At which pressure does the band gap of CuH4Cl2O2 (Pmna) reach 1.030 eV, within 0.020 eV? To answer this, calculations with r2SCAN+D3(BJ) in VASP are run at several settings. The settings available for the runs are limited to 0, 2.5, 5 and 7.5 GPa.

At 0 GPa, the initial run gives a value of 1.324 eV. With the first setting at the end of the range giving a value that is too high, there is only one direction left in which to look. The search therefore continues with 2.5 GPa, which yields 1.141 eV. If the last two results are joined by a straight line, the target falls at about 4.0 GPa. The closest setting on offer is 5 GPa, which gives 1.018 eV. This meets the target of 1.030 eV within the tolerance, and so the search is finished.